### Selection from crystals of three elements on the basis of formation energy

Which of 10 crystals of three elements has a formation energy of −0.330 eV/atom, within 0.060 eV/atom, was determined by calculating the formation energy of the candidates one by one with PBEsol in SIESTA 5.4.2.

Below, the volume per atom known from earlier calculations is tabulated for each of the candidates.

| candidate | structure | volume per atom (Å³) |
|---|---|---|
| CsVCl3 | P6_3/mmc | 25.47 |
| ZrHf5N6 | C2/m | 11.51 |
| Ni2CuO3 | C2/m | 8.92 |
| Cd5Te4S | R3m | 32.38 |
| Ni2Pt2W | C2/m | 13.24 |
| GeSn3O8 | Pmmm | 11.88 |
| TiAlNi2 | Heusler | 12.44 |
| CaHg2Bi2 | P-3m1 | 29.15 |
| Mg4CdS5 | R3m | 23.43 |
| La2Mg7Cd | C222 | 26.34 |

Candidates were selected with the help of earlier results for crystals of three elements, which show that a larger volume per atom mostly coincides with a higher formation energy. The first candidate was ZrHf5N6, for which a formation energy of −2.165 eV/atom was obtained. This result is too low, so a crystal with a larger volume per atom was chosen next: Cd5Te4S, whose volume per atom is 32.38 Å³. It gave −0.350 eV/atom. This crystal is therefore the one that was sought, and the search was ended.